A search over crystals of space group P-6m2 for a given maximum zone-centre phonon frequency without LO shift

The question here is which of 13 crystals of space group P-6m2 has a maximum zone-centre phonon frequency without LO shift of 245.34 cm⁻¹, within 20.00 cm⁻¹. The maximum zone-centre phonon frequency without LO shift is calculated with PBE in CP2K, one candidate at a time. Below, each candidate is listed with its mean atomic mass, which was known beforehand.

```
candidate  mean atomic mass (u)
ZrMoN2                    53.80
TiTaSi2                   71.25
ScGaIn2O6                 44.03
PtRu5                    116.74
Y4As2Te3                  98.70
TiMoN2                    42.96
La2ZnP2Te                 88.79
W2MoN3                    84.28
TaNbC2                    74.47
ScAlN2                    24.99
Ge3Pb                    106.27
HfMoN2                    75.61
Ge3C                      57.48
```

In earlier results for crystals of space group P-6m2, the ones with a higher mean atomic mass were mostly the ones whose maximum zone-centre phonon frequency without LO shift was lower, and that guided the order of the search.

First came Ge3C. Its maximum zone-centre phonon frequency without LO shift came out at 758.82 cm⁻¹. Too high, so the search moved to a higher mean atomic mass. The next candidate, PtRu5 with 116.74 u, gave 258.43 cm⁻¹. That matches the target of 245.34 cm⁻¹ within the tolerance, so this is the crystal I was looking for. It took two runs to find it.